## A crystal with a given density among crystals that contain nitrogen

Target: a density of 10.1 g/cm³, within 0.2 g/cm³. Candidates: 10 crystals that contain nitrogen. Each is calculated with PBEsol in the unnamed plane-wave code, one at a time.

The candidates and their known mean atomic mass are listed here.

| candidate | structure | mean atomic mass (u) |
|---|---|---|
| YN | rock salt | 51.5 |
| AlN | CsCl type | 20.5 |
| LaReN3 | cubic perovskite | 73.4 |
| ZrN | rock salt | 52.6 |
| Mg2VN3 | Cmc2_1 | 23.6 |
| Zr2N | rutile | 65.5 |
| Y2AsN | P4/mmm | 66.7 |
| HgC2S2N2 | C2/m | 45.2 |
| Ga2InN3 | Cmc2_1 | 49.4 |
| MoN | P-6m2 | 55.0 |

Among crystals that contain nitrogen, earlier results link a higher mean atomic mass to a higher density in most cases. We use this to choose.

The search begins with Y2AsN. The calculated density is 5.7 g/cm³. This is too low. A crystal with a higher mean atomic mass is next: LaReN3, with 73.4 u. It gives 10.1 g/cm³. That is within the tolerance, so this crystal is the one sought. The search took two runs.